The goal is an effective electron mass of 0.508 mₑ, within 0.030 mₑ. There are 8 crystals of space group P1 to choose from, and each is calculated with PBEsol in VASP 6.6.1 only when needed.

Earlier calculations give the band gap of each candidate, listed in the table below.

```
candidate	band gap (eV)
Mg3Zn2GeO6	1.435
BaSrCd2As4O14	2.523
Al2Ga3InAs2N4	1.226
AlGa3In8P12	0.840
Na2H6SeSO10	3.917
Cs2BiSbO4	2.174
GaInAu2S6	1.176
Cd4Si2GeSnN8	1.060
```

Among crystals of space group P1, earlier results show that a larger band gap mostly goes with a larger effective electron mass. We use this to choose the next candidate.

1. First, Al2Ga3InAs2N4 is calculated, giving 0.124 mₑ.
2. Too low. A larger band gap is needed, so BaSrCd2As4O14 (2.523 eV) is next, giving 0.368 mₑ.
3. With the value below the target, Na2H6SeSO10 is chosen for its larger band gap of 3.917 eV. It yields 0.909 mₑ.

After three runs, the search stops without a match. The results so far and the rule behind the search say that the wanted crystal should have a band gap between 2.523 eV and 3.917 eV. None of the untried candidates falls in that range. The closest result was that of BaSrCd2As4O14, with 0.368 mₑ.